## Y3Sc2In3N8 (Cm): the biaxial strain in the (010) plane that gives a wanted mean nearest-neighbour distance

Question: which biaxial strain in the (010) plane gives Y3Sc2In3N8 (Cm) a mean nearest-neighbour distance of 2.326 Å, to within 0.002 Å? Runs with VASP at the r2SCAN level settle it. The calculations are limited to 0, +1, +2 and +3 %.

At +1 %, the starting value is 2.333 Å. So far the result is too high, and stretching a crystal usually moves its atoms apart. The search therefore moves to 0 %, with 2.321 Å. No available setting reaches 2.326 Å within tolerance. It lies between the results for the neighbours 0 % and +1 %, of which 0 % is closer, with 2.321 Å. A straight line between them gives about +0.4 %.